Among 10 crystals that contain gallium, one with a Young's modulus of 88 GPa, within 6 GPa, was sought. Candidates were calculated one after another with PET-OMat-S, using UPET 0.3.1. The following table lists the volume per atom of every candidate, as obtained in earlier calculations.

```
candidate    structure  volume per atom (Å³)
Mn3Ga2Co3N2       Pmmm                 10.63
AlGaInSbAs2       Pmm2                 27.72
Al3GaCu2          Pmmm                 16.41
Al2GaIn2Sb5        R3m                 32.65
Sr4LiGaAs4          Cm                 28.35
Al4Ga3As2N5        R3m                 14.07
AlGaIn2Sb4        Pmm2                 33.21
YSc2GaN4          Pmmm                 11.98
GaNi2As         Pmn2_1                 13.73
GaAlAs2         P4/mmm                 19.08
```

In earlier results for crystals that contain gallium, those with a larger volume per atom tended to have a lower Young's modulus. Candidates were chosen with this in mind.

1. For the first candidate, Al3GaCu2, the result was 101 GPa.
2. Since the value exceeded the target, the next candidate was GaAlAs2, with a larger volume per atom of 19.08 Å³. Its result was 86 GPa.

The crystal therefore met the requirement, and the search stopped here.